The goal is a lattice parameter a of 3.28 Å for SiSnC2 (R3m), within 0.01 Å. We change the share of Sn replaced by Ge and calculate the lattice parameter a with PBEsol, using GPAW. You can run the calculation at 0, 25, 50, 75 and 100 %, but at no other setting.

Run 1 is at 50 %. We get 3.24 Å. This falls short of the target. One point is not enough to choose a direction. At 0 % we get 3.32 Å. We draw a straight line through the last two results. It meets the target at about 25 %. We run at 25 %, the closest setting we have, and get 3.28 Å. With 3.28 Å at 25 %, the target is met. In total we made three runs.